We wanted to find the pressure at which ZrSi3Ge2C2 (R3m) had a change in volume per atom of −10.068 %, give or take 0.300 %. For that we ran PBEsol in Quantum ESPRESSO 7.5. Only the settings 4, 8, 12 and 16 GPa are admissible for the calculations.

Our first try was at 12 GPa, which came out at −8.078 %.

The value so far was too high. One point could not tell us the direction, so a second run at 16 GPa was needed, and it gave −10.109 %. So we had hit the target within the tolerance and stopped.